## Search across crystals of two elements for a given density of states near the Fermi level

The aim is to find, among 9 crystals of two elements, one with a density of states near the Fermi level of 0.685 states/eV per atom within 0.030 states/eV per atom. Candidates are calculated one by one using PW91 in FLEUR. All structures were first relaxed with r2SCAN and then used unchanged in the calculations. The table below gives the known mean atomic mass of every candidate.

\begin{tabular}{lrr}
\hline
candidate & structure & mean atomic mass (u) \\
\hline
PtMo & P-3m1 & 145.52 \\
ZrF2 & I4/mmm & 43.07 \\
SrB2 & P6/mmm & 36.41 \\
LaIn2 & Imma & 122.85 \\
TiRe7 & P2/m & 168.92 \\
Ta3As5 & P4/mmm & 114.68 \\
Ru2Mo & I4/mmm & 99.36 \\
Li3Zn2 & R-3m & 30.32 \\
Nb3Si & Pm-3n & 76.70 \\
\hline
\end{tabular}

In earlier results for crystals of two elements, crystals whose mean atomic mass is higher mostly have a density of states near the Fermi level that is higher as well. This trend steers the search.

The first candidate is Nb3Si, with a calculated density of states near the Fermi level of 1.340 states/eV per atom. As the value exceeds the target, a crystal with a lower mean atomic mass is chosen next. This is Li3Zn2, at 30.32 u, and the result is 0.338 states/eV per atom. A straight line through the last two results puts the target at a mean atomic mass of about 46.38 u. Of the remaining candidates, ZrF2 comes closest (43.07 u), and it gives 0.672 states/eV per atom. The value is close enough to 0.685 states/eV per atom, so this is the crystal required.